We look for the biaxial strain in the (001) plane at which AlIn3Sb3N (Pmm2) has an in-plane stress of -0.59 GPa, within 0.06 GPa, and run PBE calculations in Quantum ESPRESSO to find it. We pick the answer from -1, -0.5, +0.5 and +1 %, because those are the only settings we can run.

At +1 %, the first calculation yields 0.62 GPa. So far the result is too high. We know that more stretching needs more tensile stress, so the next run uses -0.5 % and gives -0.32 GPa. Fitting a straight line to the last two runs puts the target near -0.93 %. We take -1 %, the closest setting, which yields -0.63 GPa. With this result inside the tolerance, the search is complete.